At which biaxial strain in the (0001) plane does PtRh (R-3m) reach an in-plane stress of -7.256 GPa, within 0.700 GPa? This is determined by calculations with PET-MAD-S 1.6 in UPET. Calculations are available only at -1.6, -0.8, +0.8 and +1.6 %.

A first calculation at +1.6 % gives 6.124 GPa. +0.8 % is chosen next. The value so far is too high, and more stretching needs more tensile stress. The run with +0.8 % gives 3.137 GPa. A linear estimate based on the last two runs gives -1.98 %. The closest available setting is -1.6 %. It yields -7.225 GPa. This value meets the target within the tolerance, and the search is finished after three runs.